Finding the strain along [100] under uniaxial stress at which LaAsTe3 (P2_1/m) reaches a target mean nearest-neighbour distance

For LaAsTe3 (P2_1/m), the question was which strain along [100] under uniaxial stress would bring the mean nearest-neighbour distance to 2.776 Å, within 0.001 Å. Runs with PBE in VASP 6.6.1 were made to settle it. Runs could be carried out only at -1.5, 0, +1.5 and +3 %, so the search was restricted to these settings.

At 0 %, the first calculation gave 2.769 Å. Given a value that was too low, and given that stretching a crystal usually moves its atoms apart, the search moved to +1.5 %. The calculation returned 2.773 Å. From the last two runs, a linear estimate put the target at about +2.6 %. The nearest setting we could use was +3 %. It gave 2.777 Å. The result was close enough to 2.776 Å, within the tolerance, and the search stopped here.